We want to find, among 11 crystals that contain nitrogen, a crystal whose minimum direct gap is 3.458 eV, allowing 0.100 eV. The minimum direct gap is calculated for one candidate after another with LDA (VWN) in FLEUR. The crystal structures were relaxed beforehand with PBEsol.

The table below lists the known mean atomic mass of each candidate.

| candidate | structure | mean atomic mass (u) |
|---|---|---|
| Sc3InN4 | Pmmm | 38.2 |
| ScGaN2 | P3m1 | 35.7 |
| Li6AsN | P-6m2 | 16.3 |
| Zr3Sn3N8 | R-3m | 53.0 |
| GaInN2 | P3m1 | 53.1 |
| GaAlN2 | R-3m | 31.2 |
| Y2InN3 | I4/mmm | 55.8 |
| InAlN2 | P3m1 | 42.5 |
| YScAlN3 | P3m1 | 33.8 |
| Sc4AlGaN6 | C2/m | 30.0 |
| AlN | rock salt | 20.5 |

In earlier results for crystals that contain nitrogen, the mean atomic mass and the minimum direct gap mostly move in opposite directions: a higher mean atomic mass tends to come with a smaller minimum direct gap. This informs which candidate we take.

The search begins with AlN, whose minimum direct gap turns out to be 5.639 eV. That is too high, so we turn to a crystal with a higher mean atomic mass: Sc3InN4, whose mean atomic mass is 38.2 u. It gives 0.614 eV. If we draw a straight line through the last two results, the target falls at a mean atomic mass of roughly 28.2 u. The closest candidate left is Sc4AlGaN6, at 30.0 u, which yields 1.439 eV. The search closes here without finding the crystal. From what we have computed, and from the rule that steered us, its mean atomic mass ought to lie between 20.5 u and 30.0 u. There is, however, no remaining candidate in that range. Of everything tried, Sc4AlGaN6 came closest, with 1.439 eV.